The question for PbTe (rock salt) is at which biaxial strain in the (110) plane its band gap reaches 0.697 eV, within 0.010 eV. We answer it with LDA calculations in VASP. The geometries entering these calculations come from an earlier relaxation with PBE. We cannot choose the setting freely, because runs are possible only at -1.5, -1, -0.5 and 0 %.

The search begins at 0 %, where the value is 0.715 eV. Since the first run, made at the end of the range, gave a value that was too high, every setting that could lower it lies on the same side. We take -1 % next and find 0.609 eV. The runs at -1 % and 0 % fall on either side of the target, so we try -0.5 % between them. This yields 0.664 eV. The search therefore ends without a setting that reaches the target within the tolerance. The results for -0.5 % and 0 %, which sit next to each other in the range, bracket the target of 0.697 eV, but both lie outside the tolerance. The best we can report is 0 %, with 0.715 eV, and a linear interpolation places the target at roughly -0.18 %.

The runs described above are listed in the next table in the order in which they were made.

\begin{tabular}{lr}
\hline
strain (\%) & band gap (eV) \\
\hline
0 & 0.715 \\
-1 & 0.609 \\
-0.5 & 0.664 \\
\hline
\end{tabular}